**Crystals of space group Immm selected by their refractive index**

Using r2SCAN in the unnamed code, we calculate the refractive index of 11 crystals of space group Immm one at a time until one reaches 2.94, within 0.05. The band gap of every candidate is already known from earlier calculations and is collected below.

```
candidate,band gap (eV)
SrCa2O3,3.4
Ba2SrCaO8,3.2
Ca3MgC8,2.2
SrZn2O3,1.9
CaMg3C8,2.4
Ba3SrO8,2.9
NaC,3.8
LiC,3.8
YSc2In2N5,1.5
Hf3PbO8,1.9
Sc2InN3,1.5
```

Among crystals of space group Immm, a larger band gap has mostly gone together with a lower refractive index in earlier results, and the search makes use of this.

A first calculation on Ca3MgC8 yields 1.89.

That falls short of the target, which points to a smaller band gap. The next candidate is YSc2In2N5 (1.5 eV), and it yields 2.95.

Since this result falls within the tolerance, this is the crystal that was sought, found after two runs.